## Finding a specified electron affinity among films with (11-20) faces

This protocol describes a search through 16 films with (11-20) faces for an electron affinity of 4.795 eV, within 0.100 eV. The candidates are calculated one by one with Quantum ESPRESSO 7.5 at the PBEsol level.

For each candidate, the band gap is known from previous calculations, as listed here.

```
candidate	crystal structure	film	band gap (eV)
GeSe(11-20)	R3m	7.8 Å	0.65
K2Be2AsP(11-20)	P-6m2	7.6 Å	1.52
In4AsP2N(11-20)	R3m	8.1 Å	0.76
AlInSbAs(11-20)	R3m	6.5 Å	0.20
Si2GeSn(11-20)	P3m1	4.0 Å, H-capped	2.46
Mg2Cd3Te5(11-20)	R3m	9.2 Å	1.79
CdS(11-20)	wurtzite	8.2 Å	1.84
MgO2(11-20)	R-3m	4.8 Å	1.98
MgCd2S3(11-20)	P3m1	4.1 Å	2.50
ScGaN2(11-20)	R3m	8.3 Å	1.57
NiPtTe2(11-20)	R3m	3.9 Å	0.22
In2PN(11-20)	P3m1	3.8 Å	1.59
Zn3HgS4(11-20)	P3m1	5.8 Å	2.12
Al2Ga3P4N(11-20)	R3m	7.5 Å	1.46
InAgGe2O6(11-20)	R-3	7.8 Å	1.00
AlGa2SbAs2(11-20)	P3m1	4.1 Å	1.49
```

The choice is guided by earlier results for films with (11-20) faces. In those, crystals with a larger band gap mostly show a smaller electron affinity.

The first candidate is In4AsP2N(11-20). Its electron affinity comes out as 4.457 eV. The value falls short of the target. A candidate with a smaller band gap is GeSe(11-20) (0.65 eV), and its result is 4.187 eV. Contrary to the rule of thumb, GeSe(11-20) took us further from the target. The band gap evidently does not decide everything, and the search goes on. We are below the target and go to a smaller band gap: the calculation for AlInSbAs(11-20), with a band gap of 0.20 eV, yields 4.763 eV. This is within tolerance: AlInSbAs(11-20), with 4.763 eV (target 4.795 eV, three runs in total).